This brief searches 9 crystals of space group P3m1 for a maximum zone-centre phonon frequency without LO shift of 570.4 cm⁻¹ within 20.0 cm⁻¹. Candidates are calculated one by one with MACE-MPA-0 in MACE. The table gives the known mean atomic mass for every candidate.

| candidate | mean atomic mass (u) |
|---|---|
| MgZn2CdTe4 | 97 |
| Ti3Al3C4 | 27 |
| Zr2Si3C5 | 33 |
| CaZn2HgS4 | 62 |
| InAuSe2 | 117 |
| Li3Ag3AsN | 54 |
| Lu2YSc3O9 | 48 |
| Co3Ni4Si4 | 48 |
| AlGa3PN3 | 39 |

The choice is guided by earlier results for crystals of space group P3m1: where the mean atomic mass is higher, the maximum zone-centre phonon frequency without LO shift is mostly lower.

First comes Co3Ni4Si4. Its maximum zone-centre phonon frequency without LO shift is 400.9 cm⁻¹. That is too low. The next candidate has a lower mean atomic mass: Ti3Al3C4 (27 u), which gives 575.5 cm⁻¹. The search ends with this crystal, which meets the target after two runs.